The strain along [110] under uniaxial stress needed for a chosen volume per atom in Sr2ZrO4 (I4/mmm)

The question is at which strain along [110] under uniaxial stress the volume per atom of Sr2ZrO4 (I4/mmm) reaches 16.02 Å³, within 0.01 Å³. We answer it with SevenNet-l3i5 calculations in SevenNet. The settings we can actually compute are -0.5, 0, +0.5 and +1 %, and no others.

Run one, at 0 %: 15.99 Å³.

The current value is too low, and stretching a crystal usually gives it more volume. So the next run uses +0.5 %. The result is 16.02 Å³. This is close enough to 16.02 Å³, within the tolerance. The search ends after two runs.